### A crystal with a target substitution energy among point defects in crystals that contain tungsten

The aim is to find which of 14 point defects in crystals that contain tungsten has a substitution energy of 7.064 eV, within 0.300 eV. The substitution energy is calculated for one candidate at a time, with LDA in VASP 6.6.1.

Earlier calculations give the change in volume per atom of every candidate. These values are collected in the table below.

```
candidate,crystal structure,defect,change in volume (%)
WMo3N4,P-6m2,"C-doped, cell of 32 atoms",0.22
WMoO6,P4mm,"Ta-doped, cell of 32 atoms",0.93
W2Si3Ge,I4_1md,"As-doped, cell of 24 atoms",0.97
WSi2,I4/mmm,"Ge-doped, cell of 27 atoms",2.14
WMoC2,P-3m1,"S-doped, cell of 36 atoms",1.86
Ba3W2O9,R-3c,"Sr-doped, cell of 28 atoms",-1.58
NbW2C2N,P3m1,"O-doped, cell of 24 atoms",0.23
HfWN,P31m,"P-doped, cell of 27 atoms",3.65
ZrTiW2Si4,Pmm2,"Sb-doped, cell of 32 atoms",1.93
WS2,P6_3/mmc,"Te-doped, cell of 24 atoms",3.30
W2B,I4/mcm,"Ga-doped, cell of 24 atoms",2.91
KWN2F,P4/mmm,"O-doped, cell of 30 atoms",-0.26
WMoS4,P-6m2,"V-doped, cell of 24 atoms",-1.37
WO3,P4/nmm,"P-doped, −0.8% biaxial strain in the (001) plane, cell of 32 atoms",6.61
```

Within point defects in crystals that contain tungsten, earlier results show a trend. Those whose change in volume per atom is larger mostly have a substitution energy that is higher. This trend guides which candidate is taken next.

The first calculation is for S-doped WMoC2. It yields a substitution energy of -0.459 eV.

Since the result is too low, P-doped WO3 is chosen next for its larger change in volume per atom of 6.61 %. It yields 7.042 eV.

The target was 7.064 eV, and this result lies within the tolerance. This crystal is therefore the one that was sought.